For GaInO3 (I4/mcm), I want the pressure that puts the volume per atom at 10.8 Å³, within 0.1 Å³. The runs use PBEsol in VASP. The available settings are 0, 3, 6, 9 and 12 GPa, and I have no runs between them.

I start at 6 GPa, which gives 10.4 Å³. The value so far is too low. Since pressure lowers the volume per atom, I moved to 3 GPa, which gave 10.6 Å³.

A straight line through the last two runs reaches the target at about 0.0 GPa. The nearest available setting is 0 GPa, which gives 10.8 Å³. This is within the tolerance, so I stopped after three runs.